We look for a crystal with a defect formation energy of 2.21 eV, within 0.20 eV, among 9 point defects in crystals that contain nitrogen. Each candidate is calculated separately with SevenNet-l3i5, using SevenNet 0.13.0.

Earlier calculations provide the outward shift of the neighbours for every candidate. These values are collected in the following table.

```
candidate  crystal structure                                               defect  mean outward shift of neighbours (Å)
NbMoN2                 P-6m2                  Mo-on-Nb antisite, cell of 36 atoms                                  -0.1
TaNbCN                  Pmm2  C vacancy (next to 2 Nb and 4 Ta), cell of 31 atoms                                   0.0
TaWCN                   Pmm2                          N vacancy, cell of 31 atoms                                   0.0
HfTi3CN3                 R3m                    N-on-C antisite, cell of 32 atoms                                   0.0
SiGeSnN4              P2_1/m                  Ge-on-Si antisite, cell of 28 atoms                                   0.1
Sc3Al2N5                R-3m            N vacancy (site 3 of 3), cell of 39 atoms                                   0.1
InAlN2                    Cm           In vacancy (site 3 of 3), cell of 35 atoms                                   0.1
Sc4InN5                 R-3m            N vacancy (site 3 of 3), cell of 29 atoms                                   0.1
Sc6AlInN8               Pmmm           Sc vacancy (site 1 of 3), cell of 31 atoms                                   0.1
```

In earlier results for point defects in crystals that contain nitrogen, candidates with a larger outward shift of the neighbours have mostly had a higher defect formation energy. This is used here to narrow the choice.

The first calculation, for the N-on-C antisite in HfTi3CN3, yields a defect formation energy of -1.68 eV. The value is below the target. The next candidate therefore has a larger outward shift of the neighbours: the Ge-on-Si antisite in SiGeSnN4, at 0.1 Å, gives 2.15 eV. Its result matches the target of 2.21 eV within the tolerance, so the search stops after two runs with this crystal.